This section identifies a crystal among 12 crystals that contain magnesium whose maximum atomic spin moment equals 6.99 μB within 0.20 μB. Each candidate is calculated in turn with PBE+U in VASP.

For each candidate, the volume per atom is known from earlier calculations, as the following table shows.

```
candidate	structure	volume per atom (Å³)
Eu2Mg3Sb4	Cmce	27.64
MgMn5O7F	R3m	11.90
K3MgNi2F9	P4/mmm	13.39
Mg2AlCoO5	Ima2	9.82
Mg2CoSi2O7	P-42_1m	12.08
Sr2MgMn2F10	C2/m	13.88
Eu4MgPt	F-43m	34.68
Mg3MnFeO5	Cm	10.17
MgCrFe4O8	Imm2	11.33
NaMgCrF6	P321	12.28
MgCrHgF6	P4_2nm	13.94
GdMg2Cd5	Cmcm	23.59
```

Among crystals that contain magnesium, earlier results indicate that the volume per atom and the maximum atomic spin moment mostly rise together, with a larger volume per atom pointing to a larger maximum atomic spin moment. This guides the search.

The search begins with NaMgCrF6, which yields 2.92 μB. A larger volume per atom should raise the result, so we calculate Eu2Mg3Sb4, with 27.64 Å³, and find 6.73 μB. The result lies below the target, which points to Eu4MgPt with its larger volume per atom of 34.68 Å³. It yields 6.84 μB. This crystal is therefore the one we look for, and the search ends.